The task here is to find the strain along [100] under uniaxial stress at which the uniaxial stress of FeSi2 (P4/mmm) comes to 3.92 GPa, within 0.40 GPa. We answer it by calculation with PET-OMat-S in UPET 0.3.1. Only a discrete set of settings can be examined here, namely -1.5, -0.75, +0.75 and +1.5 %.

Starting at -1.5 %, we find -4.79 GPa.
It helps here to recall that more stretching needs more tensile stress. The value obtained so far is too low, so the next run uses +0.75 %, on the side this indicates, and yields 2.00 GPa.
A straight line through the last two runs reaches the target at about +1.39 %. The nearest setting available is +1.5 %, which gives 3.87 GPa.
The result meets the target of 3.92 GPa within the tolerance, which ends the search after three runs.